Biaxial strain in the (111) plane as a control parameter for the density of ZnCu (CsCl type)

It is to be determined at which biaxial strain in the (111) plane the density of ZnCu (CsCl type) reaches 8.723 g/cm³, within 0.020 g/cm³. This is answered by calculations with r2SCAN in the unnamed code. No setting other than -1, 0, +1 and +2 % can be used in a run.

The initial setting is 0 %, for which the calculation gives 8.599 g/cm³.
So far the result is too low. It is known that stretching a crystal usually lowers its density. The search is therefore moved to −1 %, and 8.728 g/cm³ is obtained.
The target is thereby met within the tolerance, so no further runs are made.
The setting at which exactly 8.723 g/cm³ would be reached is estimated at about −0.96 % by interpolating between the runs.